## Which of the crystals of three elements has the wanted formation energy

Among 11 crystals of three elements, we looked for one with a formation energy of -1.33 eV/atom, allowing 0.06 eV/atom, and evaluated the candidates one by one with PBE in GPAW 26.7.0. We already had the mean atomic mass of each candidate, listed here.

| candidate | mean atomic mass (u) |
|---|---|
| NiCu2Pt (Cmmm) | 95.22 |
| InAg9Sb2 (P-6m2) | 110.76 |
| BaGa4Ag3 (P4/mmm) | 92.48 |
| LiAlS2 (I-42d) | 24.51 |
| Sc3InN4 (P2_1/m) | 38.21 |
| VFeSb (half-Heusler) | 76.18 |
| CdZnS2 (R3m) | 60.48 |
| InBN2 (R3m) | 38.41 |
| Hf3GeSn2 (P-6m2) | 140.92 |
| Na6BiAs (P4/mmm) | 52.73 |
| BaSnO3 (cubic perovskite) | 60.81 |

In earlier results for crystals of three elements, the formation energy was mostly higher where the mean atomic mass was higher. The search uses this as a guide.

A first calculation for InAg9Sb2 yields a formation energy of 0.10 eV/atom. The result exceeds the target, so the next choice was InBN2, with its lower mean atomic mass of 38.41 u. It gives 0.21 eV/atom. The outcome for InBN2 runs against the rule of thumb, showing that the mean atomic mass does not account for everything. The search continued. Since the result is too high, we chose LiAlS2, whose mean atomic mass is lower at 24.51 u, and obtained -1.29 eV/atom. The result falls within the tolerance, so this is the crystal the search was looking for.